This section determines, by PBEsol calculations in VASP, the share of Ge replaced by Si that brings the maximum zone-centre vibration frequency of Ge (diamond) to 507 cm⁻¹ within 4 cm⁻¹. Runs can be performed at 0, 12.5, 50, 87.5 and 100 %, and at no other setting.

The search begins at 0 %, where the value obtained is 286 cm⁻¹. An extreme setting was used first and gave a value below the target. The search is thus confined to the settings on the opposite side, of which 50 % is taken next. It yields 406 cm⁻¹. Assuming a straight line through the last two results, the target lies near 92 %. The run is made at the closest available setting, 87.5 %, and gives 497 cm⁻¹. The change was in the correct direction but too small. Continuing to 100 % gives 508 cm⁻¹. With this result the target of 507 cm⁻¹ is reached within the tolerance, and the search stops. Linear interpolation between the runs places the exact value of 507 cm⁻¹ at about 98.9 %.